Adjusting the pressure to reach a target density in Al2B4PN5 (Cm)

In this example, the pressure is sought at which the density of Al2B4PN5 (Cm) reaches 2.38 g/cm³, within 0.01 g/cm³. The question is answered by calculations with r2SCAN+rVV10 in the unnamed plane-wave code. It should be kept in mind that runs are possible at 0, 0.5, 1 and 1.5 GPa and at no other settings.

First, the calculation is run at 0 GPa, giving 2.29 g/cm³. The result obtained so far is too low. This can be corrected by using the fact that pressure raises the density. On that basis 1 GPa is chosen, giving 2.35 g/cm³.

A straight line through the last two runs reaches the target at about 1.50 GPa. The nearest setting available is 1.5 GPa, where 2.38 g/cm³ is obtained. The result is close enough to the target, 2.38 g/cm³, and no further runs are needed. In total, three runs were made.

The table below summarises the runs described above, listed in the order in which they were performed.

```
pressure (GPa)  density (g/cm³)
0                          2.29
1                          2.35
1.5                        2.38
```